Among 9 crystals that contain cobalt, one with a shear modulus of 66.88 GPa, within 1.00 GPa, was sought. Each candidate was calculated in turn with EAM in LAMMPS.

The mean nearest-neighbour distance of each candidate was known from earlier calculations and is listed below.

| candidate | structure | mean nearest-neighbour distance (Å) |
|---|---|---|
| Co2Cu4PdPt | P4mm | 2.5474 |
| Co5Pd | R32 | 2.5310 |
| AlFe3Co4 | Im-3m | 2.4767 |
| Fe3Co3Ni3PdPt2 | Pm | 2.5027 |
| CoCu2Ag | P2 | 2.6327 |
| FeCo2Pt | Pmm2 | 2.4995 |
| CoCu2Ag2 | R3m | 2.6429 |
| CoNi2Pd | Pmm2 | 2.5403 |
| Co2Ni8PdPt | Pm | 2.4726 |

Candidates were chosen using a trend seen in earlier results for crystals that contain cobalt, where a larger mean nearest-neighbour distance mostly came with a lower shear modulus. First, CoCu2Ag was calculated, giving 30.73 GPa. This was too low, so a crystal with a smaller mean nearest-neighbour distance came next: Co2Ni8PdPt, with a mean nearest-neighbour distance of 2.4726 Å. It gave 67.08 GPa. With this, the crystal matching 66.88 GPa had been found, after two runs.